Using HISS in the unnamed code, we calculate the density of states near the Fermi level of candidates from a set of 9 crystals that contain cobalt, one at a time, until one lies within 0.020 states/eV per atom of 0.339 states/eV per atom. The crystal structures had been relaxed with r2SCAN before these calculations. For every candidate, the mean atomic mass is known beforehand and listed here.

```
candidate,structure,mean atomic mass (u)
TaAlCo2,Heusler,81.4
CaCo2Ge2,I4/mmm,60.6
CoRu2,P-62m,87.0
In3CoNi2,Cmmm,86.8
FeCo4Ni4,I4/mmm,58.5
AlGaCo2,Heusler,53.6
CoS,NiAs type,45.5
GaCo,CsCl type,64.3
Ta8Co,I4/mmm,167.4
```

For crystals that contain cobalt, earlier results suggest that the mean atomic mass and the density of states near the Fermi level rise together: a higher mean atomic mass mostly means a higher density of states near the Fermi level. The choice of candidate follows this rule.

The first candidate is AlGaCo2, and its density of states near the Fermi level comes out as 0.216 states/eV per atom. To bring the result up, we choose TaAlCo2, whose mean atomic mass of 81.4 u is higher. Its result is 0.225 states/eV per atom. That is too low, so we move to a crystal with a higher mean atomic mass: CoRu2, at 87.0 u. It gives 0.696 states/eV per atom. We are above the target. The next crystal, In3CoNi2, has a lower mean atomic mass (86.8 u) and gives 0.346 states/eV per atom. That matches the target within the tolerance, and the search ends with this crystal.